Target: a strain normal to the plane of −0.9 % for Ga2SbP (P-4m2), within 0.2 %. The biaxial strain in the (001) plane is varied. Runs use PBE in VASP. Runs are available only at -2.4, -1.2, +1.2 and +2.4 %.

First run: +2.4 %, giving −2.0 %.

The value is too low, and a crystal that is stretched in a plane usually gets thinner across it. So −1.2 % comes next. It gives 1.0 %.

The last two runs, joined by a straight line, point to about +1.1 %. The closest available setting is +1.2 %, which gives −1.0 %.

That is close enough to −0.9 %. Search done after three runs.